We want to know the strain along [001] under uniaxial stress for which the volume per atom of ZrZnCu2S4 (I-42m) comes to 20.19 Å³ within 0.01 Å³. Calculations with PET-OMat-S, carried out in UPET, will tell us. You are limited to the settings -2.25, -1.5, -0.75 and 0 %, and no runs can be made at values in between.

A first run at 0 % gives a value of 20.22 Å³. Since the value is too high and stretching a crystal usually gives it more volume, there is no need to test settings on the other side. The next run, at -1.5 %, produces 20.15 Å³. A linear estimate from the last two runs puts the target at roughly -0.64 %. The nearest setting available is -0.75 %, which gives 20.19 Å³. The result is within the accepted tolerance, so we can stop.